**Which of the crystals of space group P-3m1 has the target volume per atom?**

Among 10 crystals of space group P-3m1, we want one whose volume per atom comes to 23.24 Å³, within 0.70 Å³. Calculations run one candidate at a time with rev-vdW-DF2 in Quantum ESPRESSO.

The mean atomic mass of each candidate is known beforehand and is shown below.

```
candidate	mean atomic mass (u)
Zn3H4O5	23.3
TiPdTe4	110.8
HfPdTe4	132.6
ZrPdTe4	118.0
Pb2Bi2Se5	136.4
ScBN2	20.9
ZrTiSe2S2	60.2
HfTiSe4	90.4
HfSnS4	70.9
Ge2Sb2Se5	87.1
```

Earlier results for crystals of space group P-3m1 show that those with a higher mean atomic mass mostly have a larger volume per atom, which helps choose where to look next.

Our first calculation is for ScBN2 and gives 9.90 Å³. Below the target. HfTiSe4 has a higher mean atomic mass, 90.4 u, and gives 23.31 Å³. This is the crystal we were looking for, so the search stops here.